Aim: to find the biaxial strain in the (001) plane at which the band gap of NaCaAsO4 (Pnma) reaches 3.73 eV, within 0.01 eV. Method: PBE calculations in Quantum ESPRESSO. No setting other than 0, +1.5, +3 and +4.5 % can be used in the runs.

Starting at +3 %, the calculation yields 3.67 eV. This is too low. As the direction is not yet known, a second run is made at +4.5 %, giving 3.60 eV. On a linear estimate the target lies at about +1.7 %. Of the settings available, +1.5 % is nearest. It gives 3.72 eV. This is within the tolerance, and the search ends.